# Data on crystals that contain magnesium: selection by formation energy

A crystal with a formation energy of -0.93 eV/atom, to within 0.08 eV/atom, is to be found among 17 crystals that contain magnesium. Each candidate is calculated in turn with PBEsol in VASP 6.6.1. For each candidate, the mean nearest-neighbour distance had already been calculated. These values are collected in the table below.

```
candidate        structure  mean nearest-neighbour distance (Å)
Mg2CuSn              F-43m                                2.909
Mg3Cd3Se2S4           P3m1                                2.503
MgIn2O4             I4/mmm                                1.956
MgZnTeSe              Pmm2                                2.548
RbMg2AsSe            I-4m2                                2.671
Mg2AgH3O            P4/mmm                                2.012
Mg2Ni         antifluorite                                2.630
MgPb3Te2Se2            R3m                                3.004
MgZn3S4                 Pm                                2.332
MgGa4CdO8            F-43m                                2.009
Mg6AsP2Br3             R32                                2.641
LuMgScO4              I4mm                                1.922
MgZnGa2In2O8            Pm                                1.986
MgZn5Te6              Pmm2                                2.640
Mg2AsI                 R3m                                2.609
MgPbSeS             P4/mmm                                2.847
Mg2GaTlI8             Cmmm                                2.899
```

In the earlier results for crystals that contain magnesium, the formation energy was mostly higher for crystals whose mean nearest-neighbour distance is larger. This trend guided the order in which candidates were examined.

MgGa4CdO8 is calculated first. A formation energy of -1.98 eV/atom is obtained. A crystal with a larger mean nearest-neighbour distance is required, as the last value is too low. Mg3Cd3Se2S4, whose mean nearest-neighbour distance is 2.503 Å, yields -0.96 eV/atom. The target of -0.93 eV/atom is matched within the tolerance by this crystal, and the search was closed after two runs.